Searching films that contain aluminium for a given surface energy

We want to find, among 16 films that contain aluminium, a crystal with a surface energy of 1.104 J/m², allowing 0.050 J/m² either way. The surface energy is calculated one candidate after another with PET-OMat-S+D3(BJ) in UPET 0.3.1. We start from what earlier calculations have already established, namely the mean nearest-neighbour distance of each candidate, given in the table that follows.

| candidate | crystal structure | film | mean nearest-neighbour distance (Å) |
|---|---|---|---|
| AlGaInN3(11-20) | P3m1 | 9.1 Å | 1.9414 |
| AlGa2SbAs2(100) | I-4m2 | 4.2 Å | 2.4623 |
| AlIn3P4(11-20) | P3m1 | 10.2 Å | 2.4633 |
| AlGaO3(11-20) | R-3 | 7.4 Å | 1.8517 |
| InAlSb2(11-20) | R3m | 11.2 Å | 2.7044 |
| Al4GaAs5(100) | Imm2 | 6.0 Å | 2.4474 |
| Al5As2P3(11-20) | R3m | 5.9 Å | 2.3690 |
| Al6SbAs5(10-10) | P31m | 18.3 Å | 2.4607 |
| AlGa2In3N6(10-10) | P31m | 15.2 Å | 1.9639 |
| Al2GaAs3(010) | Imm2 | 6.0 Å | 2.4512 |
| Al2GaN3(11-20) | P3m1 | 6.2 Å | 1.8398 |
| Sc4AlN5(010) | Immm | 8.9 Å | 2.1463 |
| Y2AlGaN4(010) | Cm | 3.5 Å | 1.9144 |
| AlGaIn3As5(010) | Cm | 6.3 Å | 2.5269 |
| Al3InSb2P2(010) | Cm | 4.2 Å | 2.4211 |
| Al5Sb2P3(100) | I-4m2 | 4.1 Å | 2.3737 |

For films that contain aluminium, earlier results indicate that mean nearest-neighbour distance and surface energy mostly run against each other. A larger mean nearest-neighbour distance tends to mean a smaller value of surface energy, and we let this steer the search.

1. The search opens with AlGaIn3As5(010), whose surface energy is 0.749 J/m².
2. This is too low, so we turn to a crystal with a smaller mean nearest-neighbour distance: Al5As2P3(11-20), whose mean nearest-neighbour distance is 2.3690 Å. It gives 1.091 J/m².

With this result the search ends, since the crystal matches the target of 1.104 J/m².